Calculations with PBE in VASP, done for one candidate at a time, are used to find which of 11 crystals with the antifluorite structure that contain ruthenium has a density of 8.32 g/cm³, within 0.20 g/cm³. The following table lists the known mean atomic mass of every candidate.

| candidate | mean atomic mass (u) |
|---|---|
| Ru2S | 78.1 |
| Ru2W | 128.7 |
| Fe2Ru | 70.9 |
| Ru2Sb | 108.0 |
| Ru2Mo | 99.4 |
| Ni2Ru | 72.8 |
| Co2Ru | 73.0 |
| Sc2Ru | 63.7 |
| Ta2Ru | 154.3 |
| Ru2C | 71.4 |
| Ag2Ru | 105.6 |

Among crystals with the antifluorite structure that contain ruthenium, a higher mean atomic mass has mostly gone with a higher density in earlier results, and the search uses this as a guide. The first candidate is Co2Ru, with a density of 8.57 g/cm³. For Fe2Ru, chosen for its lower mean atomic mass of 70.9 u after a result that was too high, the calculation gives 8.52 g/cm³. Since the result falls within the tolerance of the target, this crystal is the answer and the search ends.